For BiSb3Te2Se4 (Pm), what biaxial strain in the (001) plane gives a strain normal to the plane of −4.1 % within 0.4 %? Calculations with MACE-MPA-0+D3(BJ), done in MACE 0.3.16, will tell us. Only a fixed set of settings is available for the runs, namely -3, -1.5, +1.5 and +3 %.

To start, we try −1.5 %, which gives 1.8 %. The result so far is too high. Since a crystal that is stretched in a plane usually gets thinner across it, the next setting should lie on the side that corrects this, so we ran +3 %, which gave −3.8 %. This result meets the target within the tolerance, so we stopped the search at this point.